Goal: a maximum zone-centre phonon frequency without LO shift of 693.16 cm⁻¹ (tolerance 20.00 cm⁻¹) among 10 crystals of space group P4/mmm. Method: PBEsol in GPAW 26.7.0, one candidate per run.

From earlier calculations I already have the volume per atom for every candidate, as shown in the following table.

```
candidate  volume per atom (Å³)
NbAl5Ni4                 12.669
Al2Ir                    16.910
Mg2ZnCdO4                10.609
MnFe3                    10.881
Mg4GeC                   17.314
PdRu                     13.920
CsGeI2Br                 37.814
HfV3N4                    9.457
CsRbPb2I6                48.585
Cs2PdCl4                 35.703
```

To choose among the candidates, I rely on earlier results for crystals of space group P4/mmm, which show that those with a larger volume per atom mostly have a lower maximum zone-centre phonon frequency without LO shift.

I began with Cs2PdCl4, whose maximum zone-centre phonon frequency without LO shift I calculated as 325.82 cm⁻¹. To bring the value up, I picked Mg2ZnCdO4, with a smaller volume per atom (10.609 Å³), and got 550.73 cm⁻¹. Since the value falls short of the target, I took HfV3N4, whose volume per atom is smaller at 9.457 Å³. The result was 680.30 cm⁻¹. For HfV3N4 I obtained 680.30 cm⁻¹, which meets the target. In total I needed three runs.